Locating the share of Sc replaced by Ga that yields a desired density for Sc3AlN4 (C2/m)

The aim is a density of 4.20 g/cm³ (tolerance 0.10 g/cm³) for Sc3AlN4 (C2/m), to be reached by varying the share of Sc replaced by Ga. Calculations use PBE in the unnamed plane-wave code. Only the settings 0, 33.3, 66.7 and 100 % are admissible for the calculations.

Starting from 66.7 %, the calculation gives 5.61 g/cm³. Too high, but a single point leaves the direction open, so a second run follows at 0 %. It yields 4.20 g/cm³. This value falls inside the tolerance, which concludes the search.